This part looks for the strain along [110] under uniaxial stress that gives ScAgSe2 (I4_1/amd) a band gap of 0.31 eV, within 0.01 eV. All runs use PBE in ABINIT 10.8.3. The settings we can compute are limited to -2, -1, 0, +1 and +2 %.

Our first run is at 0 % and gives 0.28 eV. The value is too low. With a single run we cannot yet tell the direction, so the next run is at +1 %, which gives 0.25 eV.

From a straight line through the two latest points, the target should lie near -1.0 %. At -1 %, the nearest available setting, we get 0.29 eV. The linear estimate from the last two runs is about -2.0 %. The nearest setting we can use is -2 %, and it gives 0.31 eV. With that, the result is within the tolerance and the search is done.

The table below lists every run from this section in the order it was carried out.

```
strain (%),band gap (eV)
0,0.28
1,0.25
-1,0.29
-2,0.31
```